**What strain along [001] under uniaxial stress gives Li4TiO4 (Cmcm) the uniaxial stress we want?**

The question here is which strain along [001] under uniaxial stress brings the uniaxial stress of Li4TiO4 (Cmcm) to −1.0 GPa, within 0.1 GPa. We answer it with PET-OMat-S+D3(BJ) calculations in UPET 0.3.1. Results can be obtained for -1, -0.5, +0.5 and +1 % and nothing in between.

To begin with, a run at −1 % gives −1.2 GPa. Physics gives a clear hint here, since more stretching needs more tensile stress. As the value so far is too low, the next step is +0.5 %, which yields 0.6 GPa.

With the target caught between −1 % and +0.5 %, −0.5 % is the natural next step. It gives −0.6 GPa. No setting hits the target. The target of −1.0 GPa lies between the results for −1 % and −0.5 %, two neighbouring settings, yet neither comes within the tolerance. The closest is −1 %, at −1.2 GPa. A straight line between the two results would reach the target at about −0.83 %.